## Finding the biaxial strain in the (0001) plane that gives MoS2 (P6_3/mmc) a chosen mean nearest-neighbour distance

For MoS2 (P6_3/mmc), a mean nearest-neighbour distance of 2.399 Å is targeted, with a tolerance of 0.001 Å. The biaxial strain in the (0001) plane is varied, and each setting is calculated with PBE+D3(BJ) in GPAW. The calculations are available only at the following settings: -0.5, 0, +0.5 and +1 %.

A first calculation is made at +0.5 %. It yields 2.403 Å. The last result was too high. The correction follows from the fact that stretching a crystal usually moves its atoms apart. The next run was made at 0 %. This gave 2.399 Å. The target was 2.399 Å, and this result lies within the tolerance. The search therefore ends.